**The substitution energy of point defects in crystals that contain lithium and a search for a set value**

We search 9 point defects in crystals that contain lithium for a substitution energy of 3.90 eV, allowing 0.20 eV. One candidate at a time is calculated with PBEsol in the unnamed plane-wave code.

From earlier calculations, the candidates have the following changes in volume per atom:

```
candidate    crystal structure                                                                defect  change in volume (%)
LiNbO2                P6_3/mmc                                             V-doped, cell of 32 atoms                  −1.7
LiCo2                 P6_3/mmc                                            Fe-doped, cell of 36 atoms                   0.2
Li2FeCoO4                 R-3m                                            Cd-doped, cell of 32 atoms                   5.0
BaLiP                    P-62m                                            Se-doped, cell of 27 atoms                   0.2
Ca3LiMgB3N6               R-3m                                             C-doped, cell of 28 atoms                   1.2
LiMg7                    P-6m2  Cd-doped, +0.5% biaxial strain in the (0001) plane, cell of 24 atoms                  −0.5
Li2O                      Pnma                                            Ni-doped, cell of 48 atoms                   0.9
Li4TiNb3                  R-3m     Cu-doped, −1% biaxial strain in the (111) plane, cell of 32 atoms                  −0.3
LiAg2Sn                Heusler                                            Hf-doped, cell of 32 atoms                   0.5
```

Guide for the search: in earlier results for point defects in crystals that contain lithium, a larger change in volume per atom mostly came with a higher substitution energy.

First comes Cu-doped Li4TiNb3, whose substitution energy is −1.14 eV. Below the target: the next choice is Cd-doped Li2FeCoO4, with a larger change in volume per atom of 5.0 %, giving 4.27 eV. The result is too high. With a smaller change in volume per atom of 1.2 %, C-doped Ca3LiMgB3N6 is next and gives 4.33 eV. The result for C-doped Ca3LiMgB3N6 moved away from the target, against the rule of thumb. So the change in volume per atom is not all that counts, and the search goes on. Since the result is above the target, I picked Ni-doped Li2O, with a smaller change in volume per atom of 0.9 %. Its result is 3.81 eV. The match is within the tolerance, so the search over crystals is complete.